Which of 12 crystals of space group Pmn2_1 that contain silicon reaches a density of 9.445 g/cm³, within 0.200 g/cm³? We compute candidates one by one using PBEsol in the unnamed code. We already have the mean atomic mass of each candidate, listed here:

| candidate | mean atomic mass (u) |
|---|---|
| NiPdSiGe | 66 |
| ZrHfSi2 | 81 |
| TiNiSi2 | 41 |
| NiPdSi2 | 55 |
| HfPtSi2 | 107 |
| CoAuSi2 | 78 |
| TiPtSi2 | 75 |
| Pd2SiGe | 78 |
| SiGe2Sn | 73 |
| TiPtSiGe | 86 |
| ZnCu2SiS4 | 44 |
| ZrPtSi2 | 86 |

Within crystals of space group Pmn2_1 that contain silicon, earlier results show that a higher mean atomic mass mostly means a higher density. The search relies on this rule for these crystals only.

We start with NiPdSi2 and get 6.936 g/cm³. That is too low, so we move to a crystal with a higher mean atomic mass: CoAuSi2, at 78 u. It gives 9.378 g/cm³. That settles it. This crystal is the one sought, found after two runs.